The question is which of 12 crystals that contain aluminium reaches a Young's modulus of 141 GPa, within 6 GPa. I compute the candidates one by one with r2SCAN in the unnamed plane-wave code. I list below the formation energy of each candidate, as known from earlier calculations.

```
candidate             formation energy (eV/atom)
Al6Co3PtRu2 (P4/mmm)                      -0.682
LaYAl2O6 (P4/mmm)                         -3.566
Al2CuRh (P4/mmm)                          -0.699
LiAl2Co (Heusler)                         -0.320
Al2CoAg (Heusler)                         -0.100
AlGaCu2O4 (R-3m)                          -1.890
AlInO3 (R-3c)                             -2.482
Al3PN2 (P3m1)                             -0.989
Al2Ga3InN6 (P31m)                         -0.879
NbAl3 (I4/mmm)                            -0.486
AlGaBi2 (P3m1)                             0.002
TiAl2Ag (P-6m2)                           -0.224
```

I chose candidates with this in mind: among crystals that contain aluminium, earlier results show that the Young's modulus is mostly lower where the formation energy is higher.

1. Starting with NbAl3, I obtain a Young's modulus of 270 GPa.
2. To bring the value down, I pick AlGaBi2, with a higher formation energy (0.002 eV/atom), and get 63 GPa.
3. The last two results, joined by a straight line, suggest a formation energy of about -0.182 eV/atom. I take TiAl2Ag (-0.224 eV/atom) as the nearest candidate left and get 168 GPa.
4. A linear estimate gives a formation energy of about -0.166 eV/atom. The nearest remaining candidate is Al2CoAg with -0.100 eV/atom, and its result is 131 GPa.

I am ending the search without a match. From the results so far and the rule that guided the search, the crystal I want should have a formation energy between -0.224 eV/atom and -0.100 eV/atom, but none of the untried candidates falls in that range. The closest result was that of Al2CoAg, at 131 GPa.